The question was at which share of W replaced by Au the mean nearest-neighbour distance of W (bcc) reaches 2.757 Å, within 0.005 Å. We answered it with PET-OMat-S calculations in UPET. Calculations could be set up at 0, 25, 50, 75 and 100 % and at no other settings.

At 75 %, the first calculation gave 2.820 Å.
Because the value was too high and one run gave no direction, we made a second run at 25 %. It came out at 2.782 Å.
The last step went the right way but not far enough, so the next run was at 0 %, further on. It gave 2.759 Å.
It lay within the tolerance, and the search stopped there.